### Selecting among crystals of three elements by mean nearest-neighbour distance

There are 11 crystals of three elements to choose from. The aim is a mean nearest-neighbour distance of 2.628 Å, within 0.030 Å. Candidates are calculated one after the other with PBE in Quantum ESPRESSO 7.5.

We know the mean atomic mass of each candidate in advance. The table shows these values.

\begin{tabular}{lrr}
\hline
candidate & structure & mean atomic mass (u) \\
\hline
Ti3N2O3 & Cmc2\_1 & 27.45 \\
Al2AsN & P3m1 & 35.72 \\
HgPd2Se3 & P-3m1 & 108.39 \\
TiCuBi & P6\_3/mmc & 106.80 \\
Cd2SO4 & P2/c & 45.84 \\
NaBiO2 & P2\_1/m & 65.99 \\
PbTiO3 & P4mm & 60.61 \\
Cr3SiO8 & Pmmm & 26.01 \\
Zr3HfS8 & P1 & 59.05 \\
TiZnO3 & Pna2\_1 & 32.25 \\
WSiC2 & P3m1 & 58.99 \\
\hline
\end{tabular}

We use a rule from earlier results for crystals of three elements. In these crystals, the mean nearest-neighbour distance mostly rises with the mean atomic mass. So a higher mean atomic mass points to a larger mean nearest-neighbour distance. First, Ti3N2O3 is calculated. Its mean nearest-neighbour distance is 1.932 Å. The value lies below the target. So the next candidate should have a higher mean atomic mass. We take NaBiO2, whose mean atomic mass is 65.99 u. The result is 2.216 Å. The value is too low. We therefore choose a crystal with a higher mean atomic mass. That crystal is TiCuBi, with 106.80 u. It gives 2.786 Å. The guiding rule and the results so far point to a mean atomic mass between 65.99 u and 106.80 u. Among the untried candidates, none falls in this interval. The search therefore ends here. Of all the results, TiCuBi's value of 2.786 Å came closest.